## Which value of the number of layers brings SnSeS (P3m1) to the wanted band gap

My goal was a band gap of 0.82 eV for SnSeS (P3m1), within 0.03 eV, by adjusting the number of layers. I did the calculations in GPAW at the PBE+D3(BJ) level. Any run I do has to be at one of 1, 2, 3 and 5 layers, as no other settings are possible.

I began with 1 layer, which gave 0.94 eV. The value from my first run was too high, and that run had used the last setting available in that direction. That left one side only, so I tried 3 layers and got 0.64 eV.

Since the runs at 1 layer and 3 layers bracket the target, I went to 2 layers in between and got 0.81 eV. Close enough to the target, so I stopped here.